The question is at which biaxial strain in the (001) plane the in-plane stress of AuPdSn8 (C222) reaches -0.6 GPa, within 0.1 GPa. I answered it with calculations using MACE-MPA-0 in MACE 0.3.16. Runs were only possible at -1.5, -0.75, +0.75 and +1.5 %, so the answer is limited to those points.

The first run, at +1.5 %, gives 1.1 GPa. The value so far is too high. Since more stretching needs more tensile stress, the next setting to try is -0.75 %, which gave -0.6 GPa. Close enough: the result is within tolerance, and two runs were needed in total.